Finding a crystal with a chosen density among crystals that contain oxygen

The question is which of 13 crystals that contain oxygen has a density of 6.1 g/cm³, within 0.2 g/cm³. The density is calculated with PBEsol in VASP, one candidate at a time. For each candidate the mean atomic mass is already available:

| candidate | mean atomic mass (u) |
|---|---|
| SrO (zinc blende) | 51.81 |
| Ga2O3 (R-3c) | 37.49 |
| BaTiO3 (R3m) | 46.64 |
| MgO (WC type) | 20.15 |
| LiNbO3 (R-3) | 29.57 |
| GeBi2O4 (P-42m) | 79.23 |
| La2SbO2 (I4/mmm) | 86.32 |
| SrMg3O4 (P4/mmm) | 28.07 |
| HfO2 (I4_1/amd) | 70.16 |
| FeO (rock salt) | 35.92 |
| ZrSnO4 (P-4m2) | 45.66 |
| SnO (NiAs type) | 67.35 |
| PbO2 (I4/mmm) | 79.73 |

For crystals that contain oxygen, previous results suggest that the mean atomic mass and the density tend to rise together. So a candidate with a higher mean atomic mass is likely to have a higher density as well.

Starting with La2SbO2, the result is 6.5 g/cm³. We are above the target, so I chose PbO2, which has a lower mean atomic mass (79.73 u). The calculation gives 10.5 g/cm³. That goes against the rule of thumb: PbO2 is further from the target, so the mean atomic mass alone doesn't decide it. We are above the target, so I chose LiNbO3, which has a lower mean atomic mass (29.57 u). The calculation gives 4.5 g/cm³. Drawing a straight line through the last two points, the target sits near a mean atomic mass of 42.95 u. The closest remaining crystal is ZrSnO4, at 45.66 u, which gives 6.7 g/cm³. The linear estimate through the last two runs is a mean atomic mass near 41.27 u. The best match left is Ga2O3, with 37.49 u, giving 6.4 g/cm³. To bring the value down, the next candidate needs a lower mean atomic mass. That is FeO, with 35.92 u, which gives 6.2 g/cm³. So this crystal is the one, found after six runs.